Which of 16 crystals that contain nickel has a density of 16.14 g/cm³, within 0.30 g/cm³, is determined by calculating the density for one candidate at a time with vdW-DF-cx in SIESTA.

Values of mean atomic mass, already known, are tabulated for the candidates below.

| candidate | structure | mean atomic mass (u) |
|---|---|---|
| NiPdPt2Ge4 | Pm | 106 |
| La2NiO4 | I4/mmm | 57 |
| Al4Ni3 | C2/m | 41 |
| Co6NiPt | P4/mmm | 76 |
| NiPdSn8 | C222 | 111 |
| FeNiP2S6 | C2 | 37 |
| Ni2W3 | P4/mmm | 134 |
| ZrZnNi4 | F-43m | 65 |
| TiNi3Si3Ge | Pm | 48 |
| SrTiNi2Sb2 | R3m | 83 |
| InNi2Sb | P-6m2 | 88 |
| NiGe2 | Cmce | 68 |
| NiSBr | Pmmn | 57 |
| Na2NiO2 | Immm | 27 |
| AlCoNi | P3m1 | 48 |
| Ni2IrSi2Ge | Pm | 73 |

For crystals that contain nickel, earlier results indicate that the density is mostly higher where the mean atomic mass is higher. Candidates are chosen accordingly. A value of 3.33 g/cm³ is calculated for the first candidate, FeNiP2S6. With the result too low, Ni2W3 is calculated next, as its mean atomic mass of 134 u is higher. The value obtained is 16.24 g/cm³. This crystal is therefore the one sought, and the search ends after two runs.